Question: which of 15 crystals that contain strontium has an elastic constant C13 of 32 GPa, within 3 GPa? We calculate the elastic constant C13 one candidate at a time, using SevenNet-0 in SevenNet 0.13.0.

The mean nearest-neighbour distance of every candidate is already known from earlier calculations. Here they are.

| candidate | structure | mean nearest-neighbour distance (Å) |
|---|---|---|
| SrGdCu10 | P6/mmm | 2.587 |
| Sr3EuSi8 | R32 | 2.664 |
| SrHf2PbO6 | P4/mmm | 2.244 |
| SrZrS2F2 | P4mm | 2.511 |
| SrPt6B2 | P6/mmm | 2.269 |
| Sr2TaSnO6 | P4/mmm | 2.211 |
| SrCaBi | I4/mmm | 3.279 |
| Sr4As2O | I4/mmm | 2.760 |
| SrAgSCl | P4/nmm | 2.810 |
| Sr2NbAlO6 | P4/mmm | 2.105 |
| SrHf2SnO6 | P4/mmm | 2.241 |
| SrTi2PbO6 | I4mm | 2.028 |
| SrZrTi2O6 | P4/mmm | 2.087 |
| BaSr2Nb3O9 | P4/mmm | 2.216 |
| BaSr2Hf3O9 | P4/mmm | 2.244 |

For crystals that contain strontium, earlier results link mean nearest-neighbour distance and elastic constant C13. As the mean nearest-neighbour distance rises, the elastic constant C13 usually falls. The choice follows that link. For SrGdCu10, the first candidate, we get 75 GPa. This is too high. So we pick a crystal with a larger mean nearest-neighbour distance: SrCaBi, at 3.279 Å. It gives 17 GPa. This is too low. So we pick a crystal with a smaller mean nearest-neighbour distance: SrAgSCl, at 2.810 Å. It gives 33 GPa. The result is close enough to the target. So this crystal is the one we wanted.